Which of 12 crystals that contain titanium has a density of 3.456 g/cm³, within 0.200 g/cm³? To answer this, we calculated the density of the candidates one at a time, with PBEsol in VASP 6.6.1.

The table below gives the mean atomic mass of each candidate, which was known before the search began.

```
candidate	mean atomic mass (u)
Zr2HfTiN4 (P2/m)	58.1
Ti4In2CN (P-3m1)	55.9
Li2TiMoO6 (R3)	25.4
LiTi2N3 (Cmcm)	24.1
ZrTi2VSi4 (Pmmm)	43.8
TiWGe2 (Pmm2)	94.2
ZrTiSnPb3O9 (Cm)	68.2
TiTlCuN2 (P-4m2)	68.8
Cs4TiGeCl12 (R-3m)	59.9
SrZrTiSnO6 (F-43m)	44.1
ZrTi5N6 (P-3m1)	34.6
Hf2TiSiO8 (I-4m2)	46.7
```

Within crystals that contain titanium, earlier results show the mean atomic mass and the density rising together for the most part, with a higher mean atomic mass mostly meaning a higher density, and this informed the order of the search. For Ti4In2CN, the first candidate, the density turned out to be 6.454 g/cm³. That was higher than wanted, so the search continued with Li2TiMoO6, which has a lower mean atomic mass at 25.4 u. Its result was 4.226 g/cm³. This is too high, so we turned next to a crystal with a lower mean atomic mass, namely LiTi2N3, whose mean atomic mass is 24.1 u. It gave 3.654 g/cm³. With this result the sought crystal had been found, and no further candidates were examined.